For SnS2 (single layer), the ionisation energy depends on the biaxial strain in its plane. This search finds the biaxial strain in its plane that gives an ionisation energy of 6.96 eV, within 0.01 eV. The calculations are done with LDA in VASP. The available settings are limited to 0, +0.75, +1.5 and +3 %.

Run one uses 0 %. It yields 6.87 eV. The first run used the setting at one end of the range, and its value is too low. Only settings on one side of it remain. The next run uses +0.75 %. It gives 6.94 eV. The direction was right, but the step was too small. A run at +3 %, further along, follows. The result is 7.10 eV. The target lies between the results at +0.75 % and +3 %. The next run is at +1.5 %, between these two settings. It gives 6.99 eV. Between +0.75 % and +1.5 % there is no further setting to try. The target of 6.96 eV falls between their two results, but both miss the tolerance. The best available setting is +0.75 %, which gives 6.94 eV. A linear estimate puts the target at roughly +1.05 %.

The runs described above are listed below in chronological order.

```
strain (%)  ionisation energy (eV)
0                             6.87
0.75                          6.94
3                             7.10
1.5                           6.99
```